# Locating the biaxial strain in the (0001) plane at which Pt4Se5S3 (P3m1) attains a required mean nearest-neighbour distance

At which biaxial strain in the (0001) plane does the mean nearest-neighbour distance of Pt4Se5S3 (P3m1) come to 2.4768 Å within 0.0020 Å? This was determined from a series of rev-vdW-DF2 calculations performed with VASP. Runs are available at -2.4, -1.2, 0, +1.2 and +2.4 % and at no other settings.

At 0 %, the calculated value is 2.4866 Å.

Because stretching a crystal usually moves its atoms apart, a result that is too high points towards -1.2 %. The calculation at that setting gives 2.4770 Å. This meets the target within the tolerance, and the search is therefore complete.